To find where the volume per atom of TiSnPb2S6 (Amm2) equals 22.9 Å³ within 0.3 Å³, we vary the pressure and calculate each setting with PET-MAD-S 1.6 in UPET. We compute this quantity only at 0, 1, 2 and 4 GPa.

The search begins at 0 GPa, which yields 28.1 Å³.

The value so far is too high. Since pressure lowers the volume per atom, the next run uses 2 GPa, which gives 23.6 Å³.

This moves toward the target without reaching it. A further step to 4 GPa gives 22.8 Å³.

The result meets the tolerance, and no further runs are needed.

Interpolating between the runs places a value of exactly 22.9 Å³ at about 3.75 GPa.